We calculate the volume per atom of Si7Ge5 (P3m1) with GFN1-xTB in tblite 0.8.0 at several values of the biaxial strain in the (10-10) plane, and stop when it reaches 22.62 Å³ within 0.02 Å³. At present the workflow accepts just the settings -1.5, -1, -0.5 and 0 %.

The first run, at 0 %, gives 22.91 Å³.

The result so far is too high. Since stretching a crystal usually gives it more volume, the search moves to -1 %, which gives 22.61 Å³. This is within the tolerance, so the search ends.